### Density as a selection criterion for crystals that contain cobalt

The task is to find, among 11 crystals that contain cobalt, one with a density of 10.49 g/cm³ ± 0.30 g/cm³. The candidates are calculated one after another with MACE-MPA-0 in MACE. For all candidates the mean atomic mass is known in advance:

```
candidate	mean atomic mass (u)
CaMgAl8Co2 (Cmmm)	33.18
Al8Co2NiPt (P422)	48.96
CoIrRu (P3m1)	117.41
Mn5Co3Pt2 (P4/mmm)	84.16
Ta5Co11 (P4mm)	97.06
AlCoNi4Si4 (Cmmm)	43.30
TaCoRuMo (Pmmm)	109.23
TiTaAl3Co3 (R-3m)	60.82
CoNiPd (P-3m1)	74.68
Al2CoCu (R3m)	44.11
Fe4Co2NiPt (C2/m)	74.38
```

For crystals that contain cobalt, earlier results indicate that a higher mean atomic mass mostly goes with a higher density. The search uses this relation.

We start with TaCoRuMo, which gives 12.45 g/cm³. The last value is too high. Choosing a lower mean atomic mass leads to Mn5Co3Pt2, with a mean atomic mass of 84.16 u, which gives 10.60 g/cm³. With a result this close to 10.49 g/cm³, this crystal is the one looked for, and the search is complete.